## How the strain along a shortest lattice vector under uniaxial stress must be set to reach the wanted minimum direct gap in WTeSe (single layer)

Task: determine the strain along a shortest lattice vector under uniaxial stress for which the minimum direct gap of WTeSe (single layer) equals 1.94 eV to within 0.01 eV, using HSE06@PBE calculations in GPAW 26.7.0. The crystal structures had previously been relaxed with PBEsol. Only 0, +0.75, +1.5 and +2.25 % may be used as settings for the runs.

The first run, at 0 %, gives 1.99 eV. The first run, at the outermost setting, gave a value that is too high. With that, the search can only move in one direction. Next comes +1.5 %, with a result of 1.89 eV. A linear estimate from the last two runs puts the target near +0.75 %. We take the closest setting, +0.75 %, and obtain 1.94 eV. This is within the tolerance of the target, so the search ends here.